To locate the biaxial strain in the (10-10) plane that brings the band gap of NaNbS2 (P6_3/mmc) to 1.08 eV (tolerance 0.01 eV), we carried out a series of HSE06@PBE calculations with GPAW 26.7.0. The structures entering these calculations had been optimized with PBE. Calculations are available only at the following settings: -3.6, -2.4, -1.2 and 0 %.

The search started at 0 % with a result of 0.99 eV. A value below the target at the limiting setting restricted the search to the settings on the opposite side. Accordingly, -1.2 % was chosen for the second run, and it gave 1.02 eV. The straight line through the last two points meets the target at roughly -3.6 %. We therefore ran -3.6 %, the nearest available setting, and obtained 1.08 eV. With the target of 1.08 eV reproduced within the tolerance, the search is complete.

The following table gathers the runs described above, arranged in the order in which they were made.

```
strain (%)  band gap (eV)
0                    0.99
-1.2                 1.02
-3.6                 1.08
```